To find which of 11 films that contain indium reaches an ionisation energy of 3.79 eV within 0.07 eV, the candidates are calculated one by one with PBE in Quantum ESPRESSO 7.5.

The table below lists the band gap of each candidate, taken from earlier calculations.

| candidate | crystal structure | film | band gap (eV) |
|---|---|---|---|
| GaInP2(100) | Pmn2_1 | 8.1 Å | 1.7 |
| Sc2InN3(10-10) | P-3m1 | 11.2 Å | 0.3 |
| InP(110) | zinc blende | 8.4 Å | 1.2 |
| Ga4InSb5(11-20) | R3m | 4.5 Å | 1.0 |
| GaInSbP(11-20) | P3m1 | 6.4 Å | 0.3 |
| AlInSbAs(11-20) | R3m | 8.7 Å | 0.9 |
| AlGaInAs3(010) | Cm | 4.2 Å | 1.7 |
| Sc4InN5(110) | I4/mmm | 6.8 Å | 1.0 |
| Ga3In2P5(100) | Imm2 | 4.0 Å | 1.9 |
| GaIn4As5(100) | Imm2 | 8.6 Å | 0.8 |
| Ga2InN3(010) | Imm2 | 5.0 Å | 1.0 |

The choice of the next candidate draws on earlier results for films that contain indium: there, a larger band gap mostly accompanies a higher ionisation energy. With InP(110) as the first candidate, the result is 5.24 eV. To bring the value down, the next candidate is Sc2InN3(10-10), whose band gap is smaller at 0.3 eV. The result is 3.72 eV. This crystal is therefore the one that was sought.